Searching over the biaxial strain in the (001) plane to reach a target volume per atom for MnFe3Ni4 (P2/m)

Our goal was a volume per atom of 10.63 Å³, within 0.03 Å³, for MnFe3Ni4 (P2/m). The question was which biaxial strain in the (001) plane gave this, and we found out by calculation with PBEsol in VASP. We restricted ourselves to -1.5, -0.75, 0, +0.75 and +1.5 %, because no calculations could be carried out at any other setting.

At +1.5 %, the first calculation gave 11.01 Å³.

At this point the value was too high. We knew that stretching a crystal usually gives it more volume, so we chose 0 % as the next setting, on the side that this pointed to. It gave 10.76 Å³.

Using a linear estimate from the last two runs, we expected the target at about -0.78 %. The run at -0.75 %, the nearest available setting, gave 10.63 Å³.

That result fell within the tolerance of the target, and we ended the search after three runs.